The question was at which volume per atom the pressure of Pb (diamond) would come to −1.8 GPa, with a tolerance of 0.2 GPa. Calculations with RPBE in VASP were used to answer it. Runs could be carried out only at 40.545, 44.231, 46.074, 47.917, 49.759 and 51.603 Å³.

At 40.545 Å³, the first calculation gave 3.7 GPa. The result was too high, and it is known that a smaller volume means a higher pressure. The search therefore moved to 47.917 Å³, which gave −0.8 GPa. Drawing a straight line through the last two results gave about 49.6 Å³ for the target. The run at 49.759 Å³, the nearest possible setting, gave −1.4 GPa. A linear estimate from the last two runs put the target at about 51.0 Å³, so we ran at 51.603 Å³, the closest setting available. It gave −1.9 GPa. This met the requirement, and no further runs were made.

Below, the runs are listed in the order they were made.

```
volume per atom (Å³)	pressure (GPa)
40.545	3.7
47.917	-0.8
49.759	-1.4
51.603	-1.9
```